Calculations with LDA in VASP are made for one candidate at a time to find which of 9 crystals that contain selenium has a minimum direct gap of 1.305 eV to within 0.090 eV. The geometries were taken from a previous relaxation with PBEsol.

Values of mean atomic mass, available for all candidates, are given in the following table.

| candidate | structure | mean atomic mass (u) |
|---|---|---|
| ZnH4SeN2 | P2_1 | 22.0 |
| Zn5CdTe5Se | P3m1 | 96.4 |
| Li2H6SeSO10 | P1 | 14.5 |
| MgZn3Hg2Se6 | Cm | 91.3 |
| Bi2SeO2 | I4/mmm | 105.8 |
| Mg2SeS | P-4m2 | 39.9 |
| Zn2SeS | P3m1 | 60.4 |
| AlAgSeS | Cc | 61.5 |
| Si3GeP4SeO | P1 | 37.6 |

Guiding rule, from earlier results for crystals that contain selenium: the mean atomic mass and the minimum direct gap mostly move in opposite directions, so a higher mean atomic mass points to a smaller minimum direct gap.

Starting with Zn5CdTe5Se, the calculated minimum direct gap is 0.310 eV. Too low. Moving to a lower mean atomic mass, AlAgSeS (61.5 u) is calculated and yields 1.332 eV. The value agrees with 1.305 eV within tolerance, which identifies this crystal as the one being searched for.